Which pressure brings Sc2SeO2 (I4/mmm) to the wanted lattice parameter a?

Our target is a lattice parameter a of 3.547 Å for Sc2SeO2 (I4/mmm), within 0.006 Å. We vary the pressure and calculate each setting with PBEsol in VASP. At present the workflow accepts just the settings 0, 5, 10 and 15 GPa.

We start at 15 GPa and get 3.474 Å.

The result so far is too low. Since pressure usually shortens the lattice parameters, the search moves to 5 GPa, which gives 3.545 Å.

The result matches 3.547 Å within the tolerance, and the search stops after two runs.